Finding the pressure that gives NbAl6W (P4/mmm) a target lattice parameter c

At which pressure does the lattice parameter c of NbAl6W (P4/mmm) come to 8.155 Å, within 0.010 Å? To answer this, r2SCAN calculations are run in the unnamed code at several settings. Only the settings 0, 4, 8, 12 and 16 GPa can be computed.

The starting point is 0 GPa, and the result there is 8.395 Å. So far the value is too high. It is known that pressure usually shortens the lattice parameters, and this points to 4 GPa as the next setting. The run there returns 8.323 Å.

A linear estimate from the last two results places the target near 13.3 GPa. The next run is therefore at 12 GPa, the closest setting available, and it gives 8.201 Å. The last two results define a straight line that reaches the target at about 15.0 GPa. Since the closest setting available is 16 GPa, the next run uses it and gives 8.149 Å. The search is complete after four runs, because this value is within the tolerance.

The table below lists every run described above, in the order in which it was made.

| pressure (GPa) | c (Å) |
|---|---|
| 0 | 8.395 |
| 4 | 8.323 |
| 12 | 8.201 |
| 16 | 8.149 |